## Looking for a crystal with a chosen substitution energy among point defects in crystals that contain indium

I tried to identify which of 11 point defects in crystals that contain indium has a substitution energy matching 0.7 eV within 0.1 eV. For this I ran MACE-MPA-0+D3(BJ) calculations in MACE, one candidate at a time. From earlier calculations, I already knew the change in volume per atom of each candidate. These values are listed here:

| candidate | crystal structure | defect | change in volume (%) |
|---|---|---|---|
| GaInAs2 | R3m | Cd-doped, cell of 28 atoms | 0.024 |
| GaInSe2 | P3m1 | Bi-doped, cell of 32 atoms | 0.624 |
| GaIn3O6 | R3 | Al-doped, cell of 40 atoms | -0.865 |
| InP | zinc blende | Sn-doped, cell of 32 atoms | -0.024 |
| In2CdSe4 | P-42m | S-doped, cell of 28 atoms | -0.741 |
| Al2In4Sb5P | P3m1 | Se-doped, cell of 36 atoms | -0.890 |
| Sc2InN3 | I4/mmm | C-doped, cell of 30 atoms | 0.789 |
| GaIn3TeSe3 | P3m1 | S-doped, cell of 32 atoms | -1.228 |
| Ga3InSe4 | P3m1 | Pb-doped, cell of 32 atoms | 0.043 |
| GaIn7As8 | Pmm2 | N-doped, cell of 32 atoms | -3.859 |
| GaIn2N3 | P6_3mc | S-doped, cell of 36 atoms | 2.728 |

Among point defects in crystals that contain indium, a larger change in volume per atom mostly goes with a higher substitution energy, according to earlier results. This helped me decide which candidate to try. The first candidate I calculated was C-doped Sc2InN3, and its substitution energy came out as 2.8 eV. To bring the result down, I went to S-doped GaIn3TeSe3, which has a smaller change in volume per atom (-1.228 %). Its result was -0.8 eV. From a linear estimate based on the last two results, the target should lie near a change in volume per atom of -0.388 %. The closest remaining candidate was S-doped In2CdSe4, at -0.741 %, which gave -0.1 eV. The straight line through the two most recent results meets the target at a change in volume per atom of about -0.184 %. The nearest candidate still left was Sn-doped InP (-0.024 %), which gave 0.6 eV. So this is the crystal I was searching for, and I stopped at this point.